Among 15 crystals that contain sulfur, the search looks for a minimum direct gap of 1.32 eV, within 0.05 eV. Each candidate is calculated in turn with revPBE+D3(BJ) in CP2K 2026.2. Known formation energy of the candidates, from earlier calculations, is listed below.

```
candidate	formation energy (eV/atom)
CdS (NiAs type)	-0.677
Zn2Cd3SeS4 (R3m)	-0.720
CdS (zinc blende)	-0.719
Cd2HgSe2S (I-4m2)	-0.460
Sb2Te2S (R3m)	-0.188
MgCdS2 (P4/mmm)	-1.185
Cd2PbSe2S (I-4m2)	-0.465
CdS (wurtzite)	-0.721
Bi2Te2S (R3m)	-0.323
Cd4Te2SeS (Pm)	-0.408
Cd3Hg2SeS4 (R3m)	-0.495
AlInS3 (P6_3/mmc)	-0.900
Ag5PS4I2 (Amm2)	-0.302
GaCuS2 (I-42d)	-0.714
Zn4CdSe4S (Imm2)	-0.657
```

Earlier results for crystals that contain sulfur show that those with a higher formation energy mostly have a smaller minimum direct gap. This guides the choice here.

The first candidate is Cd2PbSe2S. Its minimum direct gap comes out at 1.12 eV. Below the target. A lower formation energy is tried with Cd3Hg2SeS4 (-0.495 eV/atom), which gives 0.18 eV. For Cd3Hg2SeS4, the result moved away from the target. Formation energy does not tell the whole story, so the search continues. To bring the value up, AlInS3 follows, whose formation energy of -0.900 eV/atom is lower. Result: 1.41 eV. That is too high, so a crystal with a higher formation energy is next: CdS (wurtzite), at -0.721 eV/atom. It gives 1.32 eV. The match to 1.32 eV identifies this crystal as the one sought. Four runs were made in all.